For WMoTe2Se2 (P3m1), the biaxial strain in the (0001) plane is sought at which the volume per atom equals 22.270 Å³ within a tolerance of 0.040 Å³. The calculations are done with PBE+D3(BJ) in GPAW. A run may be performed at each of the settings 0, +0.75, +1.5 and +2.25 %, but at no other setting.

The search begins at 0 %, where the result is 21.739 Å³. The current value is too low. It is known that stretching a crystal usually gives it more volume, so the search continues with +0.75 %, which yields 21.997 Å³.

Taking the last two runs and assuming a straight line, the target is expected near +1.54 %. The nearest possible setting is +1.5 %, and it gives 22.257 Å³. This is within the tolerance, and the search ends here.

For reference, all runs are collected in the following table in the sequence in which they were made.

```
strain (%)  volume per atom (Å³)
0                         21.739
0.75                      21.997
1.5                       22.257
```